The thickness of a film with (0001) faces at which LiNbO3 (R-3) reaches a target electron affinity

At which thickness of a film with (0001) faces does the electron affinity of LiNbO3 (R-3) come to 2.573 eV, within 0.002 eV? We determine this with r2SCAN in the unnamed plane-wave code. The available settings are 4.7, 9.5, 14.2 and 18.9 Å, and no others.

Our first run uses 4.7 Å and returns 2.368 eV.
A first result below the target at the outermost setting leaves only one direction open. The search therefore turns to 9.5 Å and finds 2.537 eV.
This moves toward the target without reaching it, so the next run lies further on, at 18.9 Å. It gives 2.574 eV.
The result meets the target within the tolerance, and the search stops after three runs.